Setting the density of Ti2SiGe (Pmmm) by adjusting the share of Ti replaced by Hf

Using PBEsol in GPAW 26.7.0, we look for the share of Ti replaced by Hf that brings the density of Ti2SiGe (Pmmm) to 8.365 g/cm³, within 0.300 g/cm³. We can run calculations at 0, 25, 50, 75 and 100 % and at no other settings.

At 100 %, the first value obtained is 10.693 g/cm³. The first setting tried sits at the edge of the range, and the result was too high. Only settings on one side are left to try. 75 % comes next and yields 9.537 g/cm³.

The linear estimate based on the last two results is about 50 %, so the next run is at 50 %, the nearest available setting. It gives 8.321 g/cm³. That is close enough to the target of 8.365 g/cm³, and the search stops after three runs.

All of the runs above are collected in the following table, in the order in which they were made.

| share replaced (%) | density (g/cm³) |
|---|---|
| 100 | 10.693 |
| 75 | 9.537 |
| 50 | 8.321 |